## Finding a crystal with a chosen volume per atom among crystals of two elements

We have 12 crystals of two elements. We want one with a volume per atom of 20.2 Å³, give or take 0.9 Å³. Each candidate is calculated in turn with rVV10 in the unnamed code.

Each candidate's mean atomic mass is known in advance, as follows:

| candidate | mean atomic mass (u) |
|---|---|
| SiC (P6_3mc) | 20.0 |
| TaS2 (P6_3/mmc) | 81.7 |
| PbCl2 (P3m1) | 92.7 |
| WTe2 (Pmn2_1) | 146.3 |
| As2Se3 (Pnma) | 77.4 |
| Ge3Sn (P-4m2) | 84.1 |
| GeSn3 (P-4m2) | 107.2 |
| MgI2 (P4_2/nmc) | 92.7 |
| Ga2S3 (R-3m) | 47.1 |
| CuI2 (P4_2/nmc) | 105.8 |
| ReTe2 (CdI2 type) | 147.1 |
| CuO (Cmce) | 39.8 |

Earlier results on crystals of two elements help here. Where the mean atomic mass is higher, the volume per atom is mostly larger. The next candidate is chosen on this basis.

The search begins with CuO, which gives 10.8 Å³. The result is too low. TaS2 has a higher mean atomic mass, namely 81.7 u. It comes out at 20.2 Å³. This crystal is the one sought. The search took two runs.